Screening of crystals of two elements for a chosen minimum direct gap

Among 16 crystals of two elements, we search for one with a minimum direct gap of 1.311 eV within 0.200 eV. Candidates are computed one by one using PBE+D3 in VASP. Geometry relaxation had been carried out with PBEsol before these calculations.

Known values of mean atomic mass for all candidates are given in the following table.

```json
[
  {"candidate": "Si3P4 (P31c)", "mean atomic mass (u)": 29.74},
  {"candidate": "BaTe3 (P-42_1m)", "mean atomic mass (u)": 130.03},
  {"candidate": "SnS2 (Fd-3m)", "mean atomic mass (u)": 60.94},
  {"candidate": "SiC (P6_3mc)", "mean atomic mass (u)": 20.05},
  {"candidate": "SiC (zinc blende)", "mean atomic mass (u)": 20.05},
  {"candidate": "Sr3As4 (Fdd2)", "mean atomic mass (u)": 80.36},
  {"candidate": "Ga2O3 (C2/m)", "mean atomic mass (u)": 37.49},
  {"candidate": "LiI (wurtzite)", "mean atomic mass (u)": 66.92},
  {"candidate": "Si3N4 (P31c)", "mean atomic mass (u)": 20.04},
  {"candidate": "SiO2 (P4_12_12)", "mean atomic mass (u)": 20.03},
  {"candidate": "SnC (zinc blende)", "mean atomic mass (u)": 65.36},
  {"candidate": "SiGe7 (C2/m)", "mean atomic mass (u)": 67.06},
  {"candidate": "SiO2 (Cc)", "mean atomic mass (u)": 20.03},
  {"candidate": "Li3N (P6/mmm)", "mean atomic mass (u)": 8.71},
  {"candidate": "TeO2 (P4_32_12)", "mean atomic mass (u)": 53.20},
  {"candidate": "GeO2 (rutile)", "mean atomic mass (u)": 34.88}
]
```

Guided by earlier results for crystals of two elements, in which a higher mean atomic mass mostly accompanies a smaller minimum direct gap, the search picks candidates accordingly.

We begin with Ga2O3, obtaining 2.314 eV. Next is TeO2, whose mean atomic mass of 53.20 u is higher. Its result is 3.067 eV. The result for TeO2 moved away from the target, against the rule of thumb, so mean atomic mass is not the only factor. The search continues. A higher mean atomic mass is needed, and Sr3As4 (80.36 u) is calculated next, returning 0.804 eV. Next comes SiGe7, whose mean atomic mass of 67.06 u is closest to the linear estimate of 74.28 u. Its result is 0.253 eV. With SiGe7, the rule of thumb based on mean atomic mass fails, and the result moves away from the target. The search continues. Next is SnS2, whose mean atomic mass of 60.94 u is lower. Its result is 1.263 eV. The result matches the target of 1.311 eV, so this crystal is the one sought.